## Biaxial strain in the (001) plane needed for a given mean nearest-neighbour distance in Sr2Ti2Sb2OF2 (I4/mmm)

Runs with PBE in Quantum ESPRESSO are used to find the biaxial strain in the (001) plane at which Sr2Ti2Sb2OF2 (I4/mmm) reaches a mean nearest-neighbour distance of 2.449 Å. A deviation of up to 0.001 Å is accepted. Calculations can be done for 0, +0.5, +1 and +1.5 % and for no other setting.

The search begins with a run at 0 %, which gives 2.438 Å.

The value so far is too low. We know that stretching a crystal usually moves its atoms apart. This points to +1 % as the next setting. It gives 2.449 Å.

The result lies within the tolerance. No further runs are needed.